Question: which of 9 crystals of space group Cm has a mean nearest-neighbour distance of 2.445 Å, within 0.020 Å? The mean nearest-neighbour distance is calculated for one candidate at a time, with PBE in the unnamed code. For each candidate the table gives the mean atomic mass, which is known beforehand.

```
candidate,mean atomic mass (u)
ScNb2VB4,40.6
InCd2AgSe4,95.4
Si2Ge3Sn,65.5
Al2In6PN7,54.5
Al2In3As3N2,65.1
Mg7HgSe2S6,45.1
Nb3CoNi7,68.0
HfTa4NbN6,89.9
Mg6Al3GaO12,22.2
```

Among crystals of space group Cm, a higher mean atomic mass mostly goes with a larger mean nearest-neighbour distance, according to earlier results. The choice follows this.

1. First candidate: Nb3CoNi7, with a mean nearest-neighbour distance of 2.554 Å.
2. The result is above target. Next comes Al2In6PN7, whose mean atomic mass is lower at 54.5 u, and it gives 2.096 Å.
3. Drawing a straight line through the two latest points gives a mean atomic mass of roughly 64.8 u. Al2In3As3N2, with 65.1 u, is nearest and yields 2.207 Å.
4. To bring the value up, Si2Ge3Sn is chosen (mean atomic mass 65.5 u, higher). Result: 2.458 Å.

This is the crystal that was looked for, so the search stops here.